The goal is a substitution energy of 3.56 eV, within 0.20 eV, among 11 germanium-doped crystals. The candidates are calculated one by one with r2SCAN in the unnamed plane-wave code. From previous calculations we already know the change in volume per atom of each candidate. These values are listed here.

```
candidate   crystal structure                      defect  change in volume (%)
Ga2CuAsSe2              I-4m2  Ge-doped, cell of 54 atoms                 0.138
Mn3SnC                  Pm-3m  Ge-doped, cell of 40 atoms                 5.342
MgSiN2                 Pna2_1  Ge-doped, cell of 32 atoms                 6.122
SiS2                    I-42d  Ge-doped, cell of 48 atoms                 0.510
HgTe              zinc blende  Ge-doped, cell of 32 atoms                 0.575
Y3AlN4                   R-3m  Ge-doped, cell of 32 atoms                 5.358
Ga3InP4                  Amm2  Ge-doped, cell of 32 atoms                 0.737
Al3BN4                 Cmc2_1  Ge-doped, cell of 64 atoms                 2.037
NbAlCo2               Heusler  Ge-doped, cell of 32 atoms                 0.051
CaC2                     C2/m  Ge-doped, cell of 72 atoms                 1.319
CdCN2                    R-3m  Ge-doped, cell of 64 atoms                 1.539
```

Since earlier results for germanium-doped crystals show that those with a larger change in volume per atom mostly have a higher substitution energy, we let the change in volume per atom guide which candidate comes next. For Ge-doped Ga2CuAsSe2, the first candidate, the calculation yields 0.96 eV. Below target. A candidate with a larger change in volume per atom is taken: Ge-doped Al3BN4, change in volume per atom = 2.037 %, giving 3.52 eV. This crystal meets the tolerance, and the search closes after two runs.